# Searching crystals that contain sodium for a chosen band gap

We have 10 crystals that contain sodium and want one whose band gap is 1.7 eV, plus or minus 0.1 eV. One candidate at a time, we calculate it with WC in GPAW. The structures weren't relaxed again. They had been relaxed with PBE before. We start with the mean atomic mass, which is known for all of them.

| candidate | structure | mean atomic mass (u) |
|---|---|---|
| BaNa2MgPNO8 | P3 | 27 |
| Na2Zn | I4/mcm | 37 |
| NaLiBr2 | P4/mmm | 47 |
| Na2Hg | I4/mcm | 82 |
| NaTiS2 | R-3m | 34 |
| Na2Au | I4/mcm | 81 |
| Na5LiS6 | Amm2 | 26 |
| K3NaLi4S4 | P-43m | 25 |
| NaNbO3 | Cmcm | 33 |
| Na3Sb | P6_3/mmc | 48 |

The choice is guided by earlier results for crystals that contain sodium, in which a higher mean atomic mass mostly came with a smaller band gap. So we try Na2Zn first, and the band gap is 0.0 eV. Too low. We go to a lower mean atomic mass and take K3NaLi4S4, whose mean atomic mass is 25 u. That gives 2.6 eV. Fitting a straight line through the last two results gives a mean atomic mass near 29 u. We pick BaNa2MgPNO8, at 27 u, the nearest one left, and get 4.4 eV. Against what the rule of thumb suggests, BaNa2MgPNO8 takes us further from the target, which shows the mean atomic mass isn't the whole story. Since that's too high, we look for a higher mean atomic mass. For NaTiS2 the mean atomic mass is 34 u, and the result is 0.0 eV. Using a straight line through the two latest results, we'd want a mean atomic mass of about 31 u. Among those left, NaNbO3 is nearest at 33 u, and its result is 1.7 eV. That is within the tolerance, so this crystal is the one we were looking for, found after five runs.